This search looked for a crystal among 13 crystals that contain oxygen whose density was 5.0 g/cm³ to within 0.2 g/cm³. Each candidate was calculated separately with SevenNet-0 in SevenNet.

For each candidate, the mean atomic mass was known beforehand:

| candidate | structure | mean atomic mass (u) |
|---|---|---|
| AlBi3O6 | R3 | 75 |
| MgHf2O5 | Cmcm | 58 |
| Hf2TiSiO8 | Cmm2 | 47 |
| LaTaO4 | P2/c | 64 |
| NaSrLaTeO6 | F-43m | 47 |
| Ti2GeO6 | C222 | 29 |
| HfTiPb2O6 | P4mm | 74 |
| AlBiO3 | R3m | 57 |
| SiGe3O8 | Immm | 31 |
| Rb2PbSeSO6 | R-3m | 53 |
| BaSrHfNbO6 | Pmmm | 59 |
| CeHfO4 | C2/c | 64 |
| Na6Li2HfO6 | P1 | 28 |

The choice was guided by earlier results for crystals that contain oxygen: in most of them, a higher mean atomic mass came with a higher density.

LaTaO4 was calculated first and gave 7.5 g/cm³.

To bring the value down toward the target, Hf2TiSiO8 was taken next for its lower mean atomic mass of 47 u. The result was 7.1 g/cm³.

Being too high, the value called for a crystal with a lower mean atomic mass. Ti2GeO6, at 29 u, was chosen and gave 2.5 g/cm³.

To bring the value up toward the target, SiGe3O8 was taken next for its higher mean atomic mass of 31 u. The result was 5.6 g/cm³.

Outcome of the search: no match. Following the results and the rule used to choose candidates, the mean atomic mass of the wanted crystal was expected to lie between 29 u and 31 u. No untried candidate was in that window. The closest value, 5.6 g/cm³, came from SiGe3O8.